# The pressure at which MgZn2SnO4 (C2/m) reaches a target mean nearest-neighbour distance

This section looks at the mean nearest-neighbour distance of MgZn2SnO4 (C2/m). We look for the pressure where it equals 2.100 Å, within 0.002 Å. All runs use PBE in GPAW. The runs are limited to 0, 4, 8 and 12 GPa.

The first result, at 0 GPa, is 2.142 Å.

The value so far is too high. We know that pressure usually brings the atoms closer together. So the next run used 4 GPa. It gave 2.128 Å.

From the last two runs, a straight line puts the target near 12.0 GPa. We use 12 GPa, which is nearest. This gives 2.099 Å.

The target of 2.100 Å is met at 12 GPa, with 2.099 Å. In total we made three runs.